# A target transverse speed of sound among crystals that contain germanium

The aim of this search is to find which of 14 crystals that contain germanium has a transverse speed of sound of 5.173 km/s, within 0.100 km/s. The transverse speed of sound is calculated with r2SCAN in the unnamed plane-wave code for one candidate at a time.

The mean atomic mass of every candidate is already known and is listed in the following table.

| candidate | structure | mean atomic mass (u) |
|---|---|---|
| GeSn2C | P-4m2 | 81 |
| Zr2GeSnO8 | I-42m | 42 |
| GePb4Te5 | R-3m | 154 |
| IrGe | C2/m | 132 |
| Ge3SeS2 | P-3m1 | 60 |
| Mg2SiGeO6 | R3 | 25 |
| LaIrGe | I4_1md | 135 |
| Ge2SeS3 | R-3m | 53 |
| Co4SiGe3 | R3 | 60 |
| Ge5C3 | P-43m | 50 |
| SiGe | zinc blende | 50 |
| Hf3TaSiGe | Aem2 | 136 |
| Sc4Au4Ge3Sn | P-43m | 109 |
| Ge2N2O | Cmc2_1 | 38 |

Earlier results for crystals that contain germanium indicate that a higher mean atomic mass mostly goes together with a lower transverse speed of sound. The choice of candidates was based on this.

The first candidate is Ge2N2O, and its transverse speed of sound comes out as 3.800 km/s.

As this is below the target, the next candidate is Mg2SiGeO6, whose mean atomic mass of 25 u is lower. Its calculation yields 5.205 km/s.

This value meets the target within the tolerance, so this crystal is the one being looked for.